The biaxial strain in the (010) plane required for VSiGe (F222) to have a density of states near the Fermi level of 0.656 states/eV per atom, within a tolerance of 0.005 states/eV per atom, is found through a series of PBE calculations in GPAW 26.7.0. Calculations are available only at the settings 0, +0.8, +1.6 and +2.4 %.

The first run, at 0 %, gives 0.624 states/eV per atom.

The value from the first run, made at the end of the available range, is too low. The search accordingly moves to the settings that remain on one side, beginning with +0.8 %, which gives 0.656 states/eV per atom.

This value lies within the tolerance of the target, so the search stops here.